The goal is to find the biaxial strain in the (001) plane that brings the band gap of CaS (rock salt) to 3.96 eV, with a tolerance of 0.01 eV. Each run is a G0W0@PBE calculation in VASP 6.6.1. Before these calculations, all structures were relaxed with PBEsol. The available runs cover -1.5, -0.75, 0, +0.75 and +1.5 %, and no other settings.

The calculation at 0 % comes out at 4.04 eV. Too high so far. Since one run says nothing about the direction, we add a run at +0.75 %. It gives 4.07 eV.

Drawing a straight line through the last two results, we expect the target at about -2.00 %. We run at the closest available setting, -1.5 %, and get 3.94 eV. The target lies between the results at -1.5 % and 0 %, so the next run is at -0.75 %, between the two. It gives 3.99 eV. So -1.5 % and -0.75 % bracket the target of 3.96 eV, yet neither result is close enough. The nearer one is -1.5 %, giving 3.94 eV. If we draw a straight line between the two results, it reaches the target at roughly -1.20 %.